Finding the pressure that gives C (P6_3/mmc) a chosen change in volume per atom

Calculations with GFN1-xTB in tblite are used to find out at which pressure the change in volume per atom of C (P6_3/mmc) equals -0.4 %, within 0.1 %. Only the following settings are available for runs: 2, 4, 6 and 8 GPa.

We begin at 4 GPa and obtain -0.7 %.

This is too low, and one run cannot tell us which way to go. A second run at 2 GPa gives -0.4 %. Since this is within the tolerance, the search is finished after two runs.